Using VASP 6.6.1 and PBEsol, the minimum direct gap is calculated for candidates from a set of 13 crystals that contain lithium, one at a time, until a value within 0.200 eV of 1.752 eV is found. Values of formation energy for all candidates are available from earlier calculations and are given in the table.

```
candidate    structure  formation energy (eV/atom)
LiNbBr6            R-3                     −1.1665
SrLi3GaTe4       P-43m                     −0.6997
CsLiNb2O6       P4/mmm                     −2.4436
LiZnPSe4           I-4                     −0.4802
KLi2AsO4         I-42m                     −1.8844
LiLaF4           P-6m2                     −3.5179
Li2HgSiTe3S         Cm                     −0.5279
Li2ScInO4        P-3m1                     −2.3068
KLiSb2F12         R-3m                     −2.5604
KLiTa2O6            C2                     −2.6959
LiNb2AgO6           R3                     −2.2899
NaLiY2Se4         C2/m                     −1.7096
LiTiCrO4          Imma                     −2.5898
```

Earlier results for crystals that contain lithium show that those with a higher formation energy mostly have a smaller minimum direct gap. This guides the choice of candidates.

1. For SrLi3GaTe4, the first crystal calculated, the minimum direct gap comes out as 0.813 eV.
2. Since the value falls short of the target, the search moves to a lower formation energy. LiNbBr6, at −1.1665 eV/atom, gives 1.309 eV.
3. The two most recent results, on a straight line, reach the target at a formation energy of approximately −1.5834 eV/atom. Calculated next: NaLiY2Se4 (−1.7096 eV/atom), with 1.759 eV.

The search is complete: the crystal sought has been identified after three runs.